# Searching crystals of space group Cmc2_1 for a wanted transverse speed of sound

Our question: which of 10 crystals of space group Cmc2_1 has a transverse speed of sound of 1.66 km/s, within 0.10 km/s? We calculate the transverse speed of sound for one candidate at a time, with PET-OMAD-S in UPET. From earlier calculations, we have the following values of mean nearest-neighbour distance.

```
candidate  mean nearest-neighbour distance (Å)
Al3P2N                                    2.07
AlB2N3                                    1.63
LiSnSb                                    2.94
Pt4Si3Ge                                  2.43
Al2O3                                     1.73
Si2SnC3                                   1.93
CdHg2SeS2                                 2.55
Si2As2O                                   1.94
MoAsP                                     2.36
Mg2HgSe2S                                 2.50
```

Here a rule from crystals of space group Cmc2_1 helps. As the mean nearest-neighbour distance goes up, the transverse speed of sound mostly goes down in these crystals. We choose accordingly.

Candidate one is Si2As2O, with a result of 2.99 km/s. Too high, so the next pick has a larger mean nearest-neighbour distance. That is MoAsP, at 2.36 Å, and it comes out at 3.65 km/s. MoAsP did not behave as the rule of thumb predicts. Its result lies further from the target. So more than the mean nearest-neighbour distance is at play. On to the next step. Since the value exceeds the target, the next candidate should have a larger mean nearest-neighbour distance. This is LiSnSb, at 2.94 Å, which yields 1.60 km/s. This crystal is the one we were looking for.